Using PBEsol in VASP, I searched for the strain along [001] under uniaxial stress that brings the volume per atom of GaP (zinc blende) to 20.07 Å³, within 0.01 Å³. Runs can be done at -0.5, 0, +0.5 and +1 % and at no other setting.

At +0.5 %, the first run gave 20.11 Å³. At this point the result was too high. It is known that stretching a crystal usually gives it more volume, and that told me which side to search on. The next setting was -0.5 %, with a result of 20.03 Å³.

Drawing a straight line through the last two results, I expected the target near 0.00 %. The closest setting I could use was 0 %, which gave 20.07 Å³. Since this lies within the tolerance, no further runs were needed. The search took three runs in total.